### Search among films with (110) faces that contain phosphorus for a target surface energy

Which of 10 films with (110) faces that contain phosphorus has a surface energy of 0.25 J/m², within 0.04 J/m²? I calculated the surface energy with PET-OMat-S in UPET 0.3.1, one candidate at a time.

For each candidate, the mean nearest-neighbour distance is already known from earlier calculations. I collect these values in the following table.

<table>
<tr><th>candidate</th><th>crystal structure</th><th>film</th><th>mean nearest-neighbour distance (Å)</th></tr>
<tr><td>FeNiP4(110)</td><td>P2/m</td><td>5.0 Å</td><td>2.22</td></tr>
<tr><td>NbP(110)</td><td>I4_1md</td><td>5.9 Å</td><td>2.48</td></tr>
<tr><td>CdGeP2(110)</td><td>I-42d</td><td>4.0 Å</td><td>2.33</td></tr>
<tr><td>GaP(110)</td><td>zinc blende</td><td>3.9 Å</td><td>2.31</td></tr>
<tr><td>Al2AsP(110)</td><td>Pmn2_1</td><td>13.6 Å</td><td>2.38</td></tr>
<tr><td>K3GaP2(110)</td><td>C2/c</td><td>14.6 Å</td><td>2.72</td></tr>
<tr><td>YPbPS(110)</td><td>P4/mmm</td><td>8.7 Å</td><td>2.84</td></tr>
<tr><td>InP(110)</td><td>zinc blende</td><td>8.3 Å</td><td>2.56</td></tr>
<tr><td>Ga2AsP(110)</td><td>C2/m</td><td>7.6 Å</td><td>2.39</td></tr>
<tr><td>ScP(110)</td><td>rock salt</td><td>3.7 Å</td><td>2.50</td></tr>
</table>

I relied on a trend seen in earlier results for films with (110) faces that contain phosphorus: where the mean nearest-neighbour distance is larger, the surface energy mostly falls.

A first run for Ga2AsP(110) gives 0.70 J/m². The result lies above the target, so the next candidate was InP(110), with a larger mean nearest-neighbour distance of 2.56 Å. Its result is 0.57 J/m². That is too high, so I turned next to a crystal with a larger mean nearest-neighbour distance: K3GaP2(110), whose mean nearest-neighbour distance is 2.72 Å. It gives 0.19 J/m². I made three runs in total and did not find the crystal I was looking for. By the rule behind the search and the values obtained, its mean nearest-neighbour distance should lie between 2.56 Å and 2.72 Å. None of the candidates left untried falls in that window. The nearest value came from K3GaP2(110), with 0.19 J/m².